**Search over biaxial strain in the (001) plane for a chosen band gap of BiIO (P4/nmm)**

Goal: find the biaxial strain in the (001) plane that brings the band gap of BiIO (P4/nmm) to 1.72 eV, give or take 0.01 eV. Method: RPBE, code: Quantum ESPRESSO. Before these calculations, all structures had been relaxed with PBE+D3(BJ). Calculations can be done at -0.8, 0, +0.8 and +1.6 %, and at no other setting.

At +1.6 % the result is 1.59 eV. Because the first run already used an extreme setting and its value was too low, the search can only move in one direction. We tried +0.8 % next, which gives 1.66 eV.

A linear estimate from the last two runs points to about +0.11 %. We run at the closest available setting, 0 %, and get 1.73 eV. This is within the tolerance, and the search is complete after three runs.